The share of Ga replaced by Al at which the volume per atom of GaInN2 (Cm) reaches 12.860 Å³, within 0.030 Å³, is determined from PET-MAD-S 1.6+D3(BJ) calculations performed with UPET 0.3.1. The accessible settings were limited to 0, 33.3, 66.7 and 100 %, and no intermediate values were considered.

The first run, at 33.3 %, gives 13.061 Å³. Being too high, this value is followed by a second run at 0 %, which is needed to determine the direction of change and gives 13.252 Å³. A linear estimate from the last two runs places the target near 68 %, so the closest available setting, 66.7 %, is used next and yields 12.866 Å³. The target of 12.860 Å³ is thus met within the tolerance, and no further runs were required.